## Screening crystals that contain germanium by effective electron mass

To find a crystal with an effective electron mass of 0.565 mₑ, within 0.020 mₑ, among 12 crystals that contain germanium, we calculate the effective electron mass of the candidates one by one, with PBE in the unnamed code.

Before choosing, we list the band gap of each candidate, which earlier calculations have already provided.

\begin{tabular}{lrr}
\hline
candidate & structure & band gap (eV) \\
\hline
Hf3Ge3N8 & P-6 & 1.5 \\
SrCaGe & Pnma & 0.5 \\
SiGeO4 & C2 & 4.1 \\
Ge2SnO6 & C2 & 2.5 \\
SiGe2SnO8 & P1 & 3.0 \\
ZnCdGe2O6 & R3 & 1.8 \\
Ge3Sn3N8 & R3 & 0.5 \\
ZrHfGe2O8 & C222 & 2.8 \\
Si2GePb3C6 & P31m & 0.5 \\
LuNbGe2O8 & I-4m2 & 2.9 \\
ScInGe2O7 & C2 & 2.8 \\
Si14Ge4SnC & P1 & 0.4 \\
\hline
\end{tabular}

For crystals that contain germanium, earlier results suggest that where the band gap is larger, the effective electron mass is mostly larger as well. That points us toward the next candidate.

For ZnCdGe2O6, the first candidate, the effective electron mass is 0.220 mₑ. Since the value is too low, we pick a candidate with a larger band gap. That is Ge2SnO6, at 2.5 eV, which yields 0.417 mₑ. From a linear estimate based on the last two results, the target lies at a band gap of about 3.0 eV. The nearest remaining candidate, SiGe2SnO8 with 3.0 eV, gives 0.553 mₑ. With this crystal the target of 0.565 mₑ is met, and the search ends after three runs.